## Target formation energy among crystals of space group Pmm2 that contain nitrogen

Search over 11 crystals of space group Pmm2 that contain nitrogen for a formation energy of -0.840 eV/atom within 0.070 eV/atom. Method: PBE in VASP, one candidate per run. The table lists the volume per atom of every candidate, as known from earlier calculations.

```
candidate   volume per atom (Å³)
AlGaBiN                   20.148
NbMoN2                    10.546
In4AsN3                   18.785
Y2Sc3Al3N8                11.368
AlGaSbN                   18.954
Ti2BrN                    14.296
GaIn3Sb3N                 28.668
LuSc6AlN8                 11.440
Zr2HfVN4                  11.361
AlGaPN                    15.513
AlGaAsN                   16.585
```

In earlier results for crystals of space group Pmm2 that contain nitrogen, volumes per atom and formation energies mostly rise together, a larger volume per atom going with a higher formation energy. This guides the choice.

The first run, for GaIn3Sb3N, gives 0.165 eV/atom.

To come down, the search turns to a smaller volume per atom: AlGaBiN (volume per atom 20.148 Å³) yields -0.069 eV/atom.

Too high, hence Ti2BrN, with volume per atom 14.296 Å³, which is smaller. It gives -0.845 eV/atom.

The result meets -0.840 eV/atom within the tolerance, and this crystal is the one looked for.